Target: a band gap of 0.31 eV ± 0.02 eV for Al4SbAs3 (R3m). Runs with PBE in SIESTA vary the biaxial strain in the (10-10) plane until the target is met. The geometries are those relaxed beforehand with PBEsol. Runs are possible only at 0, +1.2, +2.4 and +3.6 %.

A run at 0 % opens the search with 0.74 eV. The first run uses the setting at one end of the range and gives a value that is too high. Only settings on one side remain, so +2.4 % comes next. It gives 0.48 eV.

A straight line through the last two results puts the target at roughly +4.0 %. At +3.6 %, the nearest setting available, the value is 0.30 eV. The value falls within the tolerance. No further run is needed.